## Finding a crystal with the wanted maximum zone-centre phonon frequency without LO shift among crystals that contain vanadium

The question is which of 13 crystals that contain vanadium has a maximum zone-centre phonon frequency without LO shift of 498.4 cm⁻¹, within 20.0 cm⁻¹. I calculated candidates one at a time using SevenNet-0 in SevenNet.

The candidates, with their known mean atomic mass:

\begin{tabular}{lrr}
\hline
candidate & structure & mean atomic mass (u) \\
\hline
ZrNbV2N4 & P4/mmm & 42.8 \\
Hf2VCN2 & P-3m1 & 74.7 \\
VMo7 & P4/mmm & 90.3 \\
ZrVN2 & P-6m2 & 42.5 \\
V4AlTe8 & F-43m & 96.3 \\
V3W & Fm-3m & 84.2 \\
ErVC2 & R-3m & 60.6 \\
HfVNiSi2 & I-4m2 & 68.9 \\
Hf2TaVO8 & Cmm2 & 59.7 \\
Mg2V2O7 & C2/m & 23.9 \\
Li2VInO4 & P2/m & 30.5 \\
VMnNi6 & Pmm2 & 57.3 \\
VNiRu2Si2 & Pmc2\_1 & 61.3 \\
\hline
\end{tabular}

Earlier results for crystals that contain vanadium show that those with a higher mean atomic mass mostly have a lower maximum zone-centre phonon frequency without LO shift. I used this to guide the choice.

I began with V3W and got 187.8 cm⁻¹. Too low. I moved to VMnNi6, whose mean atomic mass is lower at 57.3 u, and got 292.1 cm⁻¹. That is too low, so next is a crystal with a lower mean atomic mass: Li2VInO4, with 30.5 u. It gives 507.2 cm⁻¹. That is close enough to 498.4 cm⁻¹, so the search ends with this crystal.